Which of 12 crystals that contain antimony has a maximum zone-centre phonon frequency without LO shift of 149 cm⁻¹, within 10 cm⁻¹? The maximum zone-centre phonon frequency without LO shift is calculated for one candidate at a time with PET-OMAD-S in UPET 0.3.1.

For all candidates, the mean atomic mass is available before the search begins. The values are as follows.

| candidate | mean atomic mass (u) |
|---|---|
| Al2Ga2SbAs3 (Pm) | 67 |
| NbSbSe4 (Cmmm) | 88 |
| CdSiSbP (R3m) | 73 |
| Li2MgSb (P4/mmm) | 40 |
| Al2InSbP2 (P3m1) | 59 |
| AlIn2SbAs2 (Imm2) | 88 |
| Ga2In2SbP3 (Amm2) | 73 |
| GaInSb2N4 (P3m1) | 61 |
| AlInSbAs3 (Imm2) | 81 |
| In2Sb2Te5Se (Cm) | 119 |
| AuSbTeSe (R3m) | 131 |
| InGe2Sb3Te4Se4 (Cm) | 104 |

Previous results for crystals that contain antimony point to a common trend, in which candidates with a higher mean atomic mass mostly have a lower maximum zone-centre phonon frequency without LO shift. This trend is used to pick the next candidate.

The first candidate is CdSiSbP, with a calculated maximum zone-centre phonon frequency without LO shift of 328 cm⁻¹.

The result is above the target. The search therefore moves to a crystal with a higher mean atomic mass, InGe2Sb3Te4Se4 (104 u), which gives 179 cm⁻¹.

By a straight line through the two latest results, the target lies near a mean atomic mass of 110 u. So next is In2Sb2Te5Se, at 119 u: 166 cm⁻¹.

Because the value is too high, the search turns to AuSbTeSe, which has a higher mean atomic mass (131 u). The calculation gives 148 cm⁻¹.

This crystal is the one that was looked for, so the search ends here.